We search 12 crystals that contain gallium for a band gap of 1.281 eV, within 0.070 eV. Each candidate is calculated in turn with revTPSS in VASP 6.6.1. The crystal structures had been relaxed with PBEsol before these calculations.

The known mean atomic mass of the candidates is as follows.

| candidate | mean atomic mass (u) |
|---|---|
| YAlGa2N4 (P-42m) | 38.9 |
| GaInSbP (R3m) | 84.3 |
| AlGa3In2N6 (Cm) | 45.8 |
| LiGaSe2 (P-3m1) | 58.7 |
| Mn3Ga2Co3 (P-4m2) | 60.1 |
| Ga2Tl2Bi3Sb (Pm) | 162.1 |
| GaInO3 (R3c) | 46.5 |
| AlGaInAs3 (P1) | 72.7 |
| LiGaS2 (P-3m1) | 35.2 |
| Al3GaO6 (R3) | 24.7 |
| AlGa4As2P3 (Cm) | 54.9 |
| Ga3In2As4P (R3m) | 76.9 |

For crystals that contain gallium, a higher mean atomic mass mostly goes with a smaller band gap. The search uses this trend to pick candidates.

We start with Ga2Tl2Bi3Sb. The calculated band gap is 0.000 eV. This lies below the target. We therefore try GaInSbP, whose mean atomic mass is lower, at 84.3 u. Its result is 0.000 eV. Since the result is too low, AlGa4As2P3 comes next. Its mean atomic mass of 54.9 u is lower. The calculation gives 1.413 eV. From the last two results, a linear estimate gives a mean atomic mass of about 57.6 u. Among the remaining crystals, LiGaSe2 is nearest, at 58.7 u. The calculation gives 0.737 eV. The target was 1.281 eV. By the data and the search rule, the wanted mean atomic mass lies between 54.9 u and 58.7 u. None of the remaining candidates lies in this range. The closest was AlGa4As2P3, at 1.413 eV. So the search found no crystal.